Screening crystals of three elements for a target elastic constant C44

The question is which of 13 crystals of three elements has an elastic constant C44 of 31 GPa, within 4 GPa. The elastic constant C44 is calculated with SevenNet-0 in SevenNet, one candidate after the other.

The following table gives the known volume per atom of the candidates. All values are from earlier calculations.

| candidate | volume per atom (Å³) |
|---|---|
| Nb2GeO6 (P-3m1) | 11.098 |
| ZnAl2O4 (spinel) | 9.766 |
| Mg4Ta2Se9 (P-3c1) | 23.542 |
| TaAl4C4 (P-3m1) | 11.563 |
| AlRu2Mo (P4/mmm) | 14.278 |
| MgNiO2 (P3m1) | 9.501 |
| MgHgBi (P4/nmm) | 26.578 |
| SrCa6Si (P4/mmm) | 36.497 |
| TaNbN (P4/nmm) | 13.399 |
| AlGaO3 (R3) | 9.789 |
| GeSn2N4 (R3m) | 12.611 |
| Ag6AuPd (P4/mmm) | 17.715 |
| Al3AsP2 (P3m1) | 21.637 |

In earlier results for crystals of three elements, the volume per atom and the elastic constant C44 mostly move in opposite directions. A larger volume per atom points to a lower elastic constant C44. This guides the search.

1. The search begins with TaNbN, which gives 47 GPa.
2. The result is above the target. Next is Ag6AuPd, whose volume per atom is larger, at 17.715 Å³. It gives 24 GPa.
3. The last two results give a linear estimate: a volume per atom of about 16.401 Å³. Of the candidates left, AlRu2Mo is closest, at 14.278 Å³. It gives 32 GPa.

This is the crystal the search looked for.